### Finding the strain along [100] under uniaxial stress that gives W2Mo2Te7S (Pm) a target band gap

Goal: a band gap of 0.71 eV for W2Mo2Te7S (Pm), within 0.01 eV, by varying the strain along [100] under uniaxial stress. All runs use r2SCAN in VASP 6.6.1. Crystal structures come from a prior relaxation with rev-vdW-DF2. Each run must use one of the following settings: -2, -1, 0, +1 and +2 %.

Starting at 0 %, the result is 0.76 eV. This is too high, and one run does not show which way to go, so a second run is made at -1 %. It gives 0.81 eV.

From a straight line through the last two results, the target lies near +1.0 %. At +1 %, the closest available setting, the result is 0.71 eV. With this result inside the tolerance, the search for 0.71 eV is complete.